The biaxial strain in the (100) plane is sought at which the minimum direct gap of Sc3Al2N5 (C2/m) comes to 1.699 eV, to within 0.009 eV. Runs use r2SCAN with VASP. The entries for this crystal cover -3, -1.5, 0, +1.5 and +3 % and no other settings.

A first calculation at 0 % yields 1.833 eV.

Since the result exceeds the target and a single run cannot show the direction, -1.5 % is tried next. The result is 1.776 eV.

The last two results, joined by a straight line, point to about -3.5 %. At -3 %, the nearest setting, the result is 1.705 eV.

With this run the target of 1.699 eV is reached within the tolerance, after three runs in all.

The table below gives every run in the order it was made.

```
strain (%)  minimum direct gap (eV)
0                             1.833
-1.5                          1.776
-3                            1.705
```